This search determines the strain along [001] under uniaxial stress that brings the minimum direct gap of SnSeS (P2/m) to 2.126 eV (tolerance 0.006 eV). Each run is a B3LYP calculation in PySCF. Lattice parameters and atomic positions were fixed at the values from a PBE+D3(BJ) relaxation. Runs are available only at 0, +1, +2 and +3 %.

The first run, at 0 %, gives 2.138 eV. A run at one limit of the range gave a value that is too high. The search can only move inward from there. Next comes +1 %, with a result of 2.124 eV. The value falls inside the tolerance, and the search ends here.